**Finding the biaxial strain in the (001) plane at which SiPb2Se4 (P2_1/c) reaches a target minimum direct gap**

The minimum direct gap of SiPb2Se4 (P2_1/c) should come to 1.560 eV, within 0.010 eV. Calculations in VASP 6.6.1 with PBEsol show at which biaxial strain in the (001) plane this happens. Runs are possible only at -1.5, -0.75, 0, +0.75 and +1.5 %.

At 0 %, the first result is 1.460 eV. The result falls short of the target. With one run the direction is unknown, so the next run uses +1.5 %, which gives 1.604 eV.

A straight line through the last two results puts the target at roughly +1.04 %. At +0.75 %, the nearest setting available, the value is 1.533 eV. The target, 1.560 eV, falls between two neighbouring settings, +0.75 % and +1.5 %. Neither result lies within the tolerance, so no setting fits. +0.75 % comes nearest with 1.533 eV. By linear interpolation, the target corresponds to about +1.04 %.